The exercise asked at which pressure the density of states near the Fermi level of Sc (hcp) reached 1.868 states/eV per atom, within 0.009 states/eV per atom. Calculations with PBEsol in GPAW were used to answer it. Runs could be carried out only at 0, 1.5, 3 and 6 GPa, so the search was restricted to these settings.

The first run, at 0 GPa, gave 1.915 states/eV per atom.

With the first run at the end of the available range and its result too high, every remaining candidate lay on one side. We took 1.5 GPa next and obtained 1.864 states/eV per atom.

This fell within the tolerance, so the search was complete after two runs.